Among 9 crystals that contain nickel, we look for one whose maximum zone-centre phonon frequency without LO shift is 271.12 cm⁻¹, to within 10.00 cm⁻¹. Each candidate is calculated separately with PET-OMat-S, using UPET. Before starting, it helps to recall the mean nearest-neighbour distance of the candidates, known from earlier calculations:

| candidate | structure | mean nearest-neighbour distance (Å) |
|---|---|---|
| NiPdGe2 | Pmm2 | 2.487 |
| Al5Fe2Ni3 | C2/m | 2.458 |
| Ti2FeNiO6 | R3 | 1.922 |
| Co2NiSiGe | P3m1 | 2.351 |
| Co4Ni5Cu3 | Pmm2 | 2.478 |
| In2Ni2Pd | P3m1 | 2.561 |
| NiRu5 | Pmn2_1 | 2.616 |
| CoNiIrSi6 | Imm2 | 2.344 |
| MgSc4NiO8 | F-43m | 2.070 |

Earlier results for crystals that contain nickel show that those with a larger mean nearest-neighbour distance mostly have a lower maximum zone-centre phonon frequency without LO shift. We use this to guide the choice of candidates. The first candidate is CoNiIrSi6, and its maximum zone-centre phonon frequency without LO shift comes out as 393.58 cm⁻¹. This is too high, so we turn to a crystal with a larger mean nearest-neighbour distance: NiPdGe2, whose mean nearest-neighbour distance is 2.487 Å. It gives 241.70 cm⁻¹. A linear estimate gives a mean nearest-neighbour distance of about 2.459 Å. Among the remaining candidates, Al5Fe2Ni3 comes closest at 2.458 Å. It gives 369.48 cm⁻¹. Since the value is too high, the next candidate should have a larger mean nearest-neighbour distance. We take Co4Ni5Cu3, with 2.478 Å, which gives 275.00 cm⁻¹. With this, the target of 271.12 cm⁻¹ is met, and the search among the crystals ends.